The band gap of SiO2 (P4_12_12) should come to 6.024 eV, within 0.006 eV. I search over the biaxial strain in the (110) plane, with PBEsol in GPAW. All structures had been relaxed with LDA first. I have no settings other than 0, +1, +2 and +3 % to work with.

I start at +3 %. It gives 6.155 eV. I started at one end of the available settings and the value was too high. Every remaining setting lies on one side. With +2 % the value is 6.105 eV. A straight line through the last two runs reaches the target at about +0.4 %. The nearest setting available is 0 %, which gives 6.028 eV. This result is within the tolerance, so no further runs are needed.